What we want is the pressure at which NbC (rock salt) has a transverse speed of sound of 4.22 km/s, give or take 0.01 km/s. To find it, we run PET-OMAD-S calculations in UPET. Our options for the calculation are 0, 2.5, 5 and 7.5 GPa. Any answer has to be one of these.

At 0 GPa, the first calculation comes out at 4.12 km/s. Because the first run used an extreme setting and undershot, every remaining candidate lies on the same side. Next up is 5 GPa, and it comes out at 4.22 km/s. Here the result is inside the tolerance, and the search is done after two runs.